### GaAs (zinc blende): finding the share of Ga replaced by In that gives a chosen shear modulus

This search looks for the share of Ga replaced by In that brings the shear modulus of GaAs (zinc blende) to 26.41 GPa, with a tolerance of 0.50 GPa, using SevenNet-0 calculations run in SevenNet. We were able to run the calculations at 0, 25, 50, 75 and 100 %, and at no other settings.

A first calculation at 50 % gives a value of 20.93 GPa.

The value is below the target. Since one run alone does not indicate the direction, we try 25 %, which gives 22.81 GPa.

The last step went the right way but not far enough, so the next run is at 0 %, further on. It gives 26.41 GPa.

This is within the tolerance of the target, so the search ends here.

The complete set of runs, in order of execution, is given in the table that follows.

| share replaced (%) | shear modulus (GPa) |
|---|---|
| 50 | 20.93 |
| 25 | 22.81 |
| 0 | 26.41 |